Which of 11 crystals that contain indium has a bulk modulus of 175.35 GPa, within 6.00 GPa? I calculate the bulk modulus with PBEsol in VASP 6.6.1, one candidate at a time.

For each candidate, the mean nearest-neighbour distance from earlier calculations is:

| candidate | mean nearest-neighbour distance (Å) |
|---|---|
| Al2InAs3 (I-4m2) | 2.49 |
| InBAsP (Pmm2) | 2.18 |
| InSb (wurtzite) | 2.82 |
| ZnInCdCuS4 (I-4) | 2.35 |
| In5Sb3As2 (R3m) | 2.72 |
| InNi3 (I4/mmm) | 2.58 |
| InPd5 (P-62m) | 2.76 |
| In4SbAsP2 (P-4m2) | 2.61 |
| YSc2InN4 (P2/m) | 2.27 |
| LuScIn2N4 (P2/m) | 2.29 |
| Al3InO6 (R-3) | 1.89 |

In earlier results for crystals that contain indium, the bulk modulus mostly went down when the mean nearest-neighbour distance went up. This guides the search.

The first candidate is In4SbAsP2, with a bulk modulus of 56.29 GPa.

Since this falls short, the next candidate should have a smaller mean nearest-neighbour distance. I choose InBAsP, at 2.18 Å, and get 88.43 GPa.

The result is below the target. Next is Al3InO6, with a smaller mean nearest-neighbour distance of 1.89 Å, which gives 171.32 GPa.

The result lies within the tolerance, so this crystal is the one sought.